A search among crystals that contain germanium for a crystal with a given band gap

This search looks among 11 crystals that contain germanium for one whose band gap is 2.80 eV within 0.10 eV, calculating candidates one by one with MS2 in VASP 6.6.1. The calculations start from structures that had already been relaxed with PBE. The mean atomic mass is already known for every candidate and is listed in the table below.

| candidate | mean atomic mass (u) |
|---|---|
| CoPtSiGe (Pmm2) | 88.68 |
| YRe2GeC (Cmcm) | 109.19 |
| Ge2N2O (Cmc2_1) | 37.85 |
| AuGeN (P6_3mc) | 94.54 |
| SiGe11 (Cm) | 68.92 |
| ZrHfGe2S8 (P2) | 55.95 |
| Si4GeSn (Imm2) | 50.61 |
| Pd3PtSiGe3 (Pm) | 95.04 |
| CoNiSiGe (P2_1) | 54.59 |
| GeCO4 (F-43m) | 24.77 |
| SiGeO4 (F-43m) | 27.45 |

Since earlier results for crystals that contain germanium show a higher mean atomic mass mostly accompanying a smaller band gap, the search among them relied on this tendency.

1. Starting with AuGeN, the calculated band gap is 0.00 eV.
2. With the result too low, the search moves to Ge2N2O, whose mean atomic mass of 37.85 u is lower, and obtains 2.83 eV.

This is the crystal that was sought, and the search ends here.